The question is which of 14 films with (100) faces that contain oxygen reaches an ionisation energy of 3.1 eV, within 0.2 eV. We answer it by calculating one candidate after the other with r2SCAN+rVV10 in the unnamed plane-wave code. We start from values of mean nearest-neighbour distance that were already calculated for every candidate:

```json
[
  {"candidate": "WO3(100)", "crystal structure": "P4/ncc", "film": "10.5 Å", "mean nearest-neighbour distance (Å)": 1.78},
  {"candidate": "CdSO4(100)", "crystal structure": "Pmn2_1", "film": "13.0 Å", "mean nearest-neighbour distance (Å)": 1.60},
  {"candidate": "Sr3SiO(100)", "crystal structure": "Pnma", "film": "7.1 Å", "mean nearest-neighbour distance (Å)": 2.59},
  {"candidate": "KLaTi2O6(100)", "crystal structure": "I-42m", "film": "10.9 Å", "mean nearest-neighbour distance (Å)": 1.99},
  {"candidate": "ZrO2(100)", "crystal structure": "Pca2_1", "film": "13.3 Å", "mean nearest-neighbour distance (Å)": 2.02},
  {"candidate": "HfTiO4(100)", "crystal structure": "C2/m", "film": "5.1 Å", "mean nearest-neighbour distance (Å)": 1.94},
  {"candidate": "ZrTiO4(100)", "crystal structure": "Pmma", "film": "3.9 Å", "mean nearest-neighbour distance (Å)": 1.90},
  {"candidate": "BiVO4(100)", "crystal structure": "P4/nbm", "film": "5.6 Å", "mean nearest-neighbour distance (Å)": 1.80},
  {"candidate": "Ca4As2O(100)", "crystal structure": "I4/mmm", "film": "9.0 Å", "mean nearest-neighbour distance (Å)": 2.56},
  {"candidate": "Ca2SnO4(100)", "crystal structure": "Pbam", "film": "8.6 Å", "mean nearest-neighbour distance (Å)": 2.12},
  {"candidate": "TiGeO4(100)", "crystal structure": "Cmmm", "film": "9.6 Å", "mean nearest-neighbour distance (Å)": 1.85},
  {"candidate": "KLaTiO4(100)", "crystal structure": "P4/nmm", "film": "7.6 Å", "mean nearest-neighbour distance (Å)": 2.09},
  {"candidate": "LaZnPO(100)", "crystal structure": "P4/nmm", "film": "8.0 Å", "mean nearest-neighbour distance (Å)": 2.32},
  {"candidate": "BaSrCa2Sb2O(100)", "crystal structure": "I4mm", "film": "4.8 Å", "mean nearest-neighbour distance (Å)": 2.71}
]
```

Earlier results for films with (100) faces that contain oxygen show that those with a larger mean nearest-neighbour distance mostly have a lower ionisation energy. We use this to guide the choice.

1. We begin with ZrO2(100), for which the calculation gives 7.6 eV.
2. Since we are above the target, we choose a crystal with a larger mean nearest-neighbour distance. BaSrCa2Sb2O(100), at 2.71 Å, gives 2.4 eV.
3. By a straight-line estimate, we want a mean nearest-neighbour distance of about 2.62 Å. The remaining candidate closest to this is Sr3SiO(100), at 2.59 Å, and it gives 2.1 eV.
4. Here the rule of thumb fails: the result for Sr3SiO(100) moved away from the target. The mean nearest-neighbour distance alone does not fix the outcome, and we keep searching. Since we are below the target, we choose a crystal with a smaller mean nearest-neighbour distance. Ca4As2O(100), at 2.56 Å, gives 3.1 eV.

The search is finished, since this crystal comes close enough to 3.1 eV. It took four runs.